Goal: find one of 11 crystals that contain tin with a minimum direct gap of 3.49 eV, within 0.10 eV. Candidates are calculated one by one with LAK in VASP. The crystal structures were relaxed with PBEsol before these calculations. For all candidates, the mean atomic mass is known in advance:

\begin{tabular}{lr}
\hline
candidate & mean atomic mass (u) \\
\hline
CaSnB2O6 (R-3) & 28 \\
Si3SnO8 (Immm) & 28 \\
SiGeSn2O8 (P-4m2) & 39 \\
Ba2TiSnO6 (Pmm2) & 54 \\
ZnSnO3 (R3c) & 46 \\
SnPb4S5 (I4/mmm) & 111 \\
Sn2OF5 (C2/m) & 44 \\
HfTiSnPbO6 (F-43m) & 65 \\
SrZr2SnO6 (P4/mmm) & 48 \\
NaLaSn2O6 (P4/mmm) & 50 \\
Si5Sn (Imm2) & 43 \\
\hline
\end{tabular}

In earlier results for crystals that contain tin, the mean atomic mass and the minimum direct gap mostly move in opposite directions. A higher mean atomic mass points to a smaller minimum direct gap. This guides the search.

Candidate 1 is HfTiSnPbO6, with a result of 2.73 eV. This falls short. The next candidate, NaLaSn2O6, has a lower mean atomic mass of 50 u. Its result is 3.45 eV. This crystal meets the target of 3.49 eV. The search ends here.